# Adjustment of biaxial strain in the (001) plane to reach the required volume per atom of LiTi2O4 (spinel)

At which biaxial strain in the (001) plane does the volume per atom of LiTi2O4 (spinel) come to 10.79 Å³, within 0.02 Å³? Calculations with PET-MAD-S 1.6 in UPET answer this. Runs are available only at the following settings: 0, +1.5, +3 and +4.5 %.

The search starts at 0 %, which gives 10.46 Å³. The current value is too low. Since stretching a crystal usually gives it more volume, the next run uses +1.5 %. It gives 10.62 Å³.

A straight line through the last two runs reaches the target at about +3.1 %. The nearest available setting is +3 %, which gives 10.78 Å³. This satisfies the tolerance, so no further runs are needed. Total: three runs.